The minimum direct gap of SiO2 (C2/c) is to be brought to 5.498 eV, within 0.010 eV, by choosing the biaxial strain in the (010) plane. Calculations use PBE in GPAW. Only the settings -1.6, -0.8, 0, +0.8 and +1.6 % are available for calculation.

Starting at 0 %, the result is 5.554 eV. Too high a value results. A second run at +0.8 % is made to find the direction and gives 5.502 eV. This result matches the target of 5.498 eV within the tolerance. The search ends here, after two runs.